# Search for a target mean nearest-neighbour distance among crystals of space group I-42m

Which of 14 crystals of space group I-42m has a mean nearest-neighbour distance of 2.10 Å, within 0.02 Å? The mean nearest-neighbour distance is calculated with PET-OMat-S in UPET, one candidate at a time.

The candidates and their known mean atomic masses are:

```json
[
  {"candidate": "NaAlHg2S4", "mean atomic mass (u)": 72},
  {"candidate": "Al4As3P", "mean atomic mass (u)": 45},
  {"candidate": "Cu3SbS4", "mean atomic mass (u)": 55},
  {"candidate": "Zn2InCuS4", "mean atomic mass (u)": 55},
  {"candidate": "TaW14Mo", "mean atomic mass (u)": 178},
  {"candidate": "Pd4PtRuSi6", "mean atomic mass (u)": 74},
  {"candidate": "RbV2SbO6", "mean atomic mass (u)": 41},
  {"candidate": "CoCu2SnS4", "mean atomic mass (u)": 54},
  {"candidate": "B4AsP3", "mean atomic mass (u)": 26},
  {"candidate": "Li3PO4", "mean atomic mass (u)": 14},
  {"candidate": "La4MnFeCo2Si4", "mean atomic mass (u)": 75},
  {"candidate": "Zn2AlAgS4", "mean atomic mass (u)": 49},
  {"candidate": "ZnCu2GeTe4", "mean atomic mass (u)": 97},
  {"candidate": "LaLuAl2O6", "mean atomic mass (u)": 46}
]
```

Among crystals of space group I-42m, a higher mean atomic mass has mostly gone with a larger mean nearest-neighbour distance in earlier results. The search uses this to pick the next candidate.

1. CoCu2SnS4 comes first and gives a mean nearest-neighbour distance of 2.30 Å.
2. With the value too high, the next candidate is B4AsP3, with a lower mean atomic mass (26 u). It yields 1.98 Å.
3. A straight line through the last two points suggests a mean atomic mass of about 37 u, so RbV2SbO6, with 41 u, is next. It gives 2.09 Å.

This crystal meets the target of 2.10 Å, so the search stops here.